This search looks for the biaxial strain in the (001) plane that brings the minimum direct gap of CaHf2O5 (Cmcm) to 4.469 eV, within 0.020 eV, using LDA in SIESTA. These calculations use structures previously relaxed with r2SCAN. Calculations are available at -1.5, -0.75, 0, +0.75 and +1.5 % and at no other settings.

Starting at -0.75 %: 4.748 eV. The result lies above the target, so a second run at 0 % is needed to find the direction. It gives 4.650 eV. The last two runs give a linear estimate of about +1.39 %. Nearest available: +1.5 %, with 4.463 eV. This is within the tolerance, so the search ends.

Table of these runs, chronological:

| strain (%) | minimum direct gap (eV) |
|---|---|
| -0.75 | 4.748 |
| 0 | 4.650 |
| 1.5 | 4.463 |